I want the lattice parameter c of CoPdPtSi3 (P4mm) to come to 9.1093 Å, within 0.0100 Å, and I search for the pressure that achieves this with r2SCAN calculations in VASP. For this exercise, runs are possible at 0, 5, 10, 15 and 20 GPa only.

The first calculation is at 0 GPa. It gives 9.2103 Å.

The current result is too high. I use the fact that pressure usually shortens the lattice parameters to choose the side, and run 5 GPa. The result is 9.1555 Å.

By a straight line through the two most recent points, the target lies at about 9.2 GPa. At 10 GPa, the closest setting I can use, I get 9.1025 Å.

The result lies within the tolerance, so I am done after three runs.

The table below lists all the runs I have just described, in the order in which I made them.

```json
[
  {"pressure (GPa)": 0, "c (Å)": 9.2103},
  {"pressure (GPa)": 5, "c (Å)": 9.1555},
  {"pressure (GPa)": 10, "c (Å)": 9.1025}
]
```